Which of 11 crystals that contain scandium has a mean nearest-neighbour distance of 1.932 Å, within 0.030 Å? Candidates are calculated one by one, using PBEsol in VASP 6.6.1.

The following table gives the known mean atomic mass for every candidate.

```
candidate      structure  mean atomic mass (u)
YScGa2N4             I-4                  41.2
Na2ScAgF6          Fm-3m                  31.3
La2ScTiO6             Pm                  46.7
KScCuO3             Imm2                  32.6
ScAuSi      half-Heusler                  90.0
EuScMn4P4           P2/m                  54.1
ScAl3Ga2N6          P3m1                  29.1
ScAl2Rh           P4/mmm                  50.5
ScPb2SbO6         P4/mmm                  67.7
ScTi2FeO6             R3                  29.3
Sc5Ge3          P6_3/mcm                  55.3
```

Past results for crystals that contain scandium suggest that a higher mean atomic mass mostly means a larger mean nearest-neighbour distance, and this is used to guide the search. YScGa2N4 was calculated first and gives 2.019 Å. Being too high, this points towards a lower mean atomic mass. The candidate KScCuO3, with a mean atomic mass of 32.6 u, gives 1.994 Å. The value exceeds the target. We therefore moved to ScAl3Ga2N6, whose mean atomic mass is lower at 29.1 u, and obtained 1.926 Å. That matches the target of 1.932 Å, so this is the crystal being looked for.